Target: a Fermi velocity of 2.838 ×10⁵ m/s for Sc2PBr (P4/mmm), within 0.010 ×10⁵ m/s. The setting varied is pressure, and each run is carried out with PBEsol in VASP 6.6.1. Runs are possible at 0, 4, 8 and 12 GPa and at no other setting.

At 0 GPa, the initial run yields 2.730 ×10⁵ m/s. With the first run at the limit of the range giving too low a value, the remaining settings all lie on one side of it. Of these, 8 GPa is taken next. The result is 2.928 ×10⁵ m/s. Drawing a straight line through the two most recent points suggests about 4.4 GPa. The closest setting that can be used is 4 GPa, yielding 2.833 ×10⁵ m/s. This lies within the tolerance, so the search ends.